Looking through crystals of space group P2/c that contain oxygen for a target maximum zone-centre phonon frequency without LO shift

Which of 12 crystals of space group P2/c that contain oxygen has a maximum zone-centre phonon frequency without LO shift of 739.5 cm⁻¹, within 4.0 cm⁻¹? We calculate the maximum zone-centre phonon frequency without LO shift with r2SCAN in the unnamed code, one candidate at a time. We start from the mean nearest-neighbour distance of each candidate, which earlier calculations have already provided:

| candidate | mean nearest-neighbour distance (Å) |
|---|---|
| YNbO4 | 1.9678 |
| GdTaO4 | 1.9817 |
| GeSnO4 | 1.9039 |
| ScTaO4 | 1.9520 |
| NbInO4 | 1.9548 |
| YTaO4 | 1.9741 |
| MgWO4 | 1.8712 |
| ZnSnO3 | 1.9958 |
| ScNbO4 | 1.9424 |
| NbTlO4 | 1.9642 |
| LaTaO4 | 2.0026 |
| TaInO4 | 1.9623 |

The choice of candidate is guided by earlier results for crystals of space group P2/c that contain oxygen, in which a larger mean nearest-neighbour distance mostly came with a lower maximum zone-centre phonon frequency without LO shift. The first candidate is ScNbO4, with a maximum zone-centre phonon frequency without LO shift of 820.6 cm⁻¹. That is too high. Moving to a larger mean nearest-neighbour distance, we take ZnSnO3, whose mean nearest-neighbour distance is 1.9958 Å. Its result is 685.4 cm⁻¹. From a linear estimate, a mean nearest-neighbour distance of about 1.9744 Å should hit the target. Of the remaining crystals, YTaO4 is closest at 1.9741 Å, and its result is 815.4 cm⁻¹. Drawing a straight line through the previous two points, the target should be near a mean nearest-neighbour distance of 1.9868 Å. The nearest remaining candidate is GdTaO4, at 1.9817 Å, which gives 807.6 cm⁻¹. After four runs, the search ends without a match. From the results so far and the rule that guided the search, the crystal we are looking for should have a mean nearest-neighbour distance between 1.9817 Å and 1.9958 Å. However, none of the untried candidates falls in that range. The closest result was that of ZnSnO3, at 685.4 cm⁻¹.